For BaCu4As2 (R-3m), the question was at which biaxial strain in the (0001) plane its in-plane stress would equal 1.33 GPa, to within 0.30 GPa. Runs with PBEsol in VASP were made to answer it. Runs were possible at -1.6, -0.8, +0.8 and +1.6 % and at no intermediate or further settings.

At -0.8 %, the first run gave -1.62 GPa.

Because more stretching needs more tensile stress, and the value obtained so far was too low, the appropriate next setting was +0.8 %. It gave 1.53 GPa.

That value was close enough to 1.33 GPa, and no further runs were made. In total the search took two runs.

By interpolation between the runs, the value of exactly 1.33 GPa would have been obtained at about +0.698 %.